To find a crystal among 16 crystals that contain molybdenum with a mean nearest-neighbour distance of 1.7765 Å, within 0.0400 Å, the candidates were calculated one by one with PBE, using GPAW 26.7.0. Each candidate's mean atomic mass was available in advance and is shown in the table below.

<table>
<tr><th>candidate</th><th>structure</th><th>mean atomic mass (u)</th></tr>
<tr><td>TiMo3</td><td>Pm-3n</td><td>83.9</td></tr>
<tr><td>NbMo</td><td>CsCl type</td><td>94.4</td></tr>
<tr><td>HfCo2MoSi2</td><td>Pmc2_1</td><td>74.7</td></tr>
<tr><td>MoC</td><td>P6_3mc</td><td>54.0</td></tr>
<tr><td>MoO3</td><td>P4/nmm</td><td>36.0</td></tr>
<tr><td>Zr3MoSi4</td><td>Pm</td><td>60.2</td></tr>
<tr><td>WMoO6</td><td>Cmm2</td><td>47.0</td></tr>
<tr><td>TaMo2C3</td><td>P-6m2</td><td>68.1</td></tr>
<tr><td>NbMoAs4</td><td>Cm</td><td>81.4</td></tr>
<tr><td>Ir3Mo</td><td>Cu3Au type</td><td>168.2</td></tr>
<tr><td>W3MoSi8</td><td>P2/m</td><td>72.7</td></tr>
<tr><td>Ta5MoC6</td><td>P-3m1</td><td>89.4</td></tr>
<tr><td>VMoSi2</td><td>Cmmm</td><td>50.8</td></tr>
<tr><td>TiNbMo2</td><td>Heusler</td><td>83.2</td></tr>
<tr><td>WMoSi4</td><td>Cmme</td><td>65.4</td></tr>
<tr><td>AlCo2Mo</td><td>Heusler</td><td>60.2</td></tr>
</table>

Among crystals that contain molybdenum, earlier results had shown that a higher mean atomic mass was mostly accompanied by a larger mean nearest-neighbour distance. I used this to choose the next candidate. The first candidate was HfCo2MoSi2, whose mean nearest-neighbour distance came out as 2.3986 Å. As the result lay above the target, MoO3 was taken next for its lower mean atomic mass of 36.0 u, and it gave 1.7970 Å. This was the crystal that had been sought, and the search ended there.